### Target lattice parameter c for TaInAg2O5 (P4mm): search over pressure

For TaInAg2O5 (P4mm), the pressure giving a lattice parameter c of 7.68 Å within 0.04 Å is located by calculations with PBE in VASP. Runs can be performed at 0, 5, 10 and 15 GPa, and at no other setting.

The search starts at 10 GPa, with a result of 7.86 Å.

It is known that pressure usually shortens the lattice parameters. As the value was too high, the search moved to 15 GPa, and the result was 7.65 Å. This meets the target: at 15 GPa, the value is 7.65 Å, found after two runs.